Candidates are drawn from 8 crystals of space group P-42m, and for each in turn the minimum direct gap is calculated with PBEsol in GPAW 26.7.0. The aim is a value of 0.503 eV, within 0.070 eV. The table below lists the volume per atom for each candidate, taken from earlier calculations.

| candidate | volume per atom (Å³) |
|---|---|
| Si14GeSn | 21.02 |
| AlGa6InN8 | 12.06 |
| ZnGa2S4 | 20.44 |
| Ga5CuSe8 | 23.43 |
| TaNbCu6S8 | 20.14 |
| TaNbCu6Se8 | 22.01 |
| TaNbCu6Te8 | 25.14 |
| Si5GeSn2 | 23.66 |

Among crystals of space group P-42m, a larger volume per atom has mostly gone with a smaller minimum direct gap in earlier results, and the choice is guided by this.

For Si5GeSn2, the first candidate, the minimum direct gap comes out at 0.260 eV. The result falls short of the target. The next candidate is therefore TaNbCu6Se8, whose volume per atom is smaller at 22.01 Å³, and it yields 1.643 eV. Drawing a straight line through the two latest results gives a volume per atom of roughly 23.37 Å³. Ga5CuSe8, with 23.43 Å³, is nearest among those remaining and returns 0.512 eV. That result is within the tolerance, and this crystal is therefore the one sought.